For Ga2Cd3GeO8 (Cm), the share of Cd replaced by Zn is to be found at which the density equals 6.4 g/cm³ to within 0.1 g/cm³. The question is answered by calculations with SevenNet-0, using SevenNet 0.13.0. No settings other than 0, 33.3, 66.7 and 100 % were considered in the calculations.

First, a run at 66.7 % is performed, giving 5.9 g/cm³.

As the value is too low and a single run gives no direction, a further run at 100 % is required. It gives 5.7 g/cm³.

Since the last step was in the wrong direction, the next run is made at 0 %, on the opposite side. It yields 6.3 g/cm³.

This value lies within the tolerance, so the search was concluded after three runs.